### A search among crystals of space group P3m1 for a given elastic constant C11

Which of 14 crystals of space group P3m1 has an elastic constant C11 of 201.2 GPa, within 20.0 GPa? The elastic constant C11 is calculated for one candidate at a time with MACE-MPA-0 in MACE. Earlier calculations provide the mean nearest-neighbour distance of every candidate. The table shows them.

| candidate | mean nearest-neighbour distance (Å) |
|---|---|
| NbCrMo | 2.66 |
| ZnPbSeS | 2.54 |
| Co3Ru2Mo | 2.54 |
| Ti2SnCN2 | 2.19 |
| InAuPdSn | 2.78 |
| MgCd3Te4 | 2.86 |
| Al6AsP2N3 | 2.06 |
| In3Cu2Au4Pd3 | 2.62 |
| V3CrMoN5 | 2.07 |
| Mg3Te2Se | 2.70 |
| CrWMo2N4 | 2.13 |
| CoNiPdSi6 | 2.33 |
| Al2CuRh2 | 2.48 |
| Hg2SeS | 2.63 |

Among crystals of space group P3m1, those with a larger mean nearest-neighbour distance mostly have a lower elastic constant C11. Earlier results show this. The search uses it. Hg2SeS goes first and gives 59.3 GPa. Since this falls short of the target, the search moves to a smaller mean nearest-neighbour distance. Al2CuRh2 has 2.48 Å and gives 204.3 GPa. This is the crystal sought. The search took two runs.